Search among films with (10-10) faces that contain silver for a given surface energy

The aim is to find which of 8 films with (10-10) faces that contain silver has a surface energy of 0.7 J/m², within 0.1 J/m². The surface energy is calculated for one candidate at a time with EAM in LAMMPS. For each candidate, the mean nearest-neighbour distance from earlier calculations is given below.

| candidate | crystal structure | film | mean nearest-neighbour distance (Å) |
|---|---|---|---|
| CoAg(10-10) | R-3m | 5.4 Å | 2.554 |
| AlAg(10-10) | R-3m | 4.2 Å | 2.770 |
| Cu2Ag(10-10) | P-3m1 | 9.3 Å | 2.542 |
| Ag(10-10) | hcp | 9.9 Å | 2.858 |
| NiCu2Ag(10-10) | P-3m1 | 6.9 Å | 2.533 |
| Ag2Pd7(10-10) | P-31m | 8.3 Å | 2.688 |
| Ag2Au7(10-10) | P-31m | 8.6 Å | 2.748 |
| AgAu(10-10) | R-3m | 5.1 Å | 2.720 |

The candidates are films with (10-10) faces that contain silver. For such films with (10-10) faces that contain silver, earlier results link a larger mean nearest-neighbour distance with a lower surface energy in most cases. The choice relies on this link.

The first calculation, for AgAu(10-10), yields a surface energy of 1.0 J/m². Above target. Next is Ag(10-10), chosen for its larger mean nearest-neighbour distance (2.858 Å), with the result 0.7 J/m². This crystal is the one that was looked for, and the search ends here.